At which pressure does the volume per atom of In5Ni2Ag2Bi (P3m1) reach 20.208 Å³, within 0.030 Å³? PBEsol calculations in VASP are used to find out. Runs are available only at 0, 0.5, 1, 1.5 and 2 GPa.

We begin at 0 GPa and obtain 20.613 Å³. The current value is too high, and pressure lowers the volume per atom. This points to 0.5 GPa as the next setting. It gives 20.475 Å³. From the last two runs, a straight line places the target at roughly 1.47 GPa, so the nearest available setting, 1.5 GPa, is run next and gives 20.203 Å³. This meets the target of 20.208 Å³ within the allowed deviation. No further runs are needed.